## Matching a wanted electron affinity within films with (10-10) faces

Among 9 films with (10-10) faces, I looked for one with an electron affinity of 4.165 eV, within 0.050 eV. I calculated the electron affinity with PBE in GPAW 26.7.0 with local orbitals, one candidate at a time.

From earlier calculations I already have the band gap of every candidate. They are listed here:

```
candidate      crystal structure              film  band gap (eV)
SiC(10-10)                P6_3mc  10.7 Å, H-capped            2.6
HgS(10-10)              wurtzite            11.0 Å            0.5
AlAs(10-10)             wurtzite             3.5 Å            2.5
GaSb(10-10)             wurtzite            15.2 Å            0.5
CdS(10-10)              wurtzite             3.6 Å            2.2
InP(10-10)              wurtzite            14.5 Å            0.9
MgZnO2(10-10)               R-3m             4.4 Å            0.9
AlN(10-10)              P6_3/mmc             5.7 Å            1.8
CdTe(10-10)             wurtzite            12.1 Å            1.3
```

I chose candidates using a trend from earlier results for films with (10-10) faces. Within this group, a larger band gap is mostly accompanied by a smaller electron affinity.

The search began with SiC(10-10), which gave an electron affinity of 2.256 eV.

Since the result was too low, the next candidate needed a smaller band gap. I chose HgS(10-10), with 0.5 eV, and got 5.112 eV.

Following a straight line through the last two results leads to a band gap of about 1.2 eV. I ran CdTe(10-10), the nearest remaining candidate at 1.3 eV, and obtained 4.068 eV.

To bring the value up, I turned to a crystal with a smaller band gap. That was InP(10-10), at 0.9 eV, which gave 4.192 eV.

Since this result is within the tolerance, I stopped here. This is the crystal the search was for.